A shear modulus of 49 GPa, within 3 GPa, is sought among 10 crystals that contain oxygen. For this purpose, the candidates are calculated individually with MACE at the MACE-MPA-0 level. The following table lists the formation energy of the candidates as determined in earlier calculations.

| candidate | structure | formation energy (eV/atom) |
|---|---|---|
| LiCu7O4 | C2/m | −0.668 |
| MgTiO3 | C2/c | −3.033 |
| CaMgSn2O6 | R3 | −2.319 |
| NbGaO4 | Cmmm | −2.385 |
| BaCaRu2O6 | P4/mmm | −1.837 |
| LaYSc2O6 | P-3m1 | −3.650 |
| HfNbO4 | R-3m | −3.045 |
| GdYAl2O6 | R32 | −3.427 |
| YSb5O12 | R-3m | −1.853 |
| Mg4SiSnO8 | P3m1 | −2.552 |

Among crystals that contain oxygen, earlier results indicate that the shear modulus is mostly lower where the formation energy is higher. This trend was used in selecting candidates. A first calculation is performed for LiCu7O4 and yields a shear modulus of 12 GPa. With the result below the target, YSb5O12 is selected next for its lower formation energy of −1.853 eV/atom. This yields 51 GPa. This crystal is thus the one sought, and no further candidates were calculated. In total, two runs were made.